We want to know at which share of Zn replaced by Al the distance to the site's neighbours of Zn5Au (P-62m) comes to 2.7198 Å, allowing a deviation of 0.0020 Å. Calculations with PBEsol in the unnamed plane-wave code give the answer. The set of allowed settings is limited to 0, 3.33, 6.67 and 20 %.

The search begins with a run at 3.33 %, which gives 2.7450 Å. The value is above the target. With only one run, the direction is not yet known, so we try 6.67 % next, which gives 2.7533 Å. This took us further from the target. A run on the other side, at 0 %, yields 2.7189 Å. That is close enough to 2.7198 Å, and no further runs are needed. Between the runs, an interpolation gives about 0.11 % as the point where the value equals 2.7198 Å exactly.